**Matching a wanted elastic constant C13 within a set of crystals of space group P-6m2**

Here we search 9 crystals of space group P-6m2 for an elastic constant C13 of 170 GPa, allowing 6 GPa. The calculations use PET-MAD-S 1.6 in UPET and treat one candidate at a time. For reference, we list the mean nearest-neighbour distance of each candidate. These values come from earlier calculations.

<table>
<tr><th>candidate</th><th>mean nearest-neighbour distance (Å)</th></tr>
<tr><td>SrMgSi</td><td>2.9235</td></tr>
<tr><td>NaIn2TlC2</td><td>2.5219</td></tr>
<tr><td>TaNb3N4</td><td>2.2060</td></tr>
<tr><td>LiIn2TlC2</td><td>2.2345</td></tr>
<tr><td>MgCdSe2</td><td>2.6339</td></tr>
<tr><td>KIn2TlC2</td><td>2.5696</td></tr>
<tr><td>Hf2NbMoN4</td><td>2.2055</td></tr>
<tr><td>BaYMg4</td><td>3.2843</td></tr>
<tr><td>W4MoN5</td><td>2.1730</td></tr>
</table>

The choice is guided by what earlier results show for crystals of space group P-6m2. Within this group, a larger mean nearest-neighbour distance mostly comes with a lower elastic constant C13.

1. For TaNb3N4, the first crystal we calculate, the elastic constant C13 is 74 GPa.
2. That lies below the target, so we look for a smaller mean nearest-neighbour distance. The choice is W4MoN5, whose mean nearest-neighbour distance is 2.1730 Å, and the result is 234 GPa.
3. The result is above the target. We therefore choose a candidate with a larger mean nearest-neighbour distance, namely Hf2NbMoN4 at 2.2055 Å, and obtain 97 GPa.

At this point the search has found no crystal that fits. The wanted mean nearest-neighbour distance should lie between 2.1730 Å and 2.2055 Å, as the results and the guiding rule indicate, and no candidate left to try lies in that range. Across three runs, the closest value was 234 GPa, for W4MoN5.